Choosing the strain along [100] under uniaxial stress for a set transverse strain in Fe2Ni9Pt (Cmmm)

The task is to find the strain along [100] under uniaxial stress at which Fe2Ni9Pt (Cmmm) has a transverse strain of 0.3 %, within 0.1 %. The calculations use PBEsol in VASP. Results can be obtained at -1.6, -0.8, +0.8 and +1.6 % only.

A first calculation at +1.6 % yields −0.5 %.

So far the value is too low. It is known that a crystal that is stretched in one direction usually shrinks across it. This points to −0.8 % as the next setting. The result is 0.2 %. This is within the tolerance. The search ends.